Locating the pressure that gives Ge3Te2Se (C2/m) a chosen lattice parameter c

Target: a lattice parameter c of 7.12 Å for Ge3Te2Se (C2/m), within 0.01 Å. The setting varied is pressure, and each run uses r2SCAN in VASP. Only the following settings can be calculated: 0, 1, 2, 3 and 4 GPa.

The first run, at 0 GPa, gives 7.16 Å. Because pressure usually shortens the lattice parameters, a value that is too high points towards 2 GPa. That setting yields 7.08 Å.

By a linear estimate the target lies at about 1.0 GPa. The nearest setting is 1 GPa, and it returns 7.12 Å. That is close enough to 7.12 Å, and the search finishes here.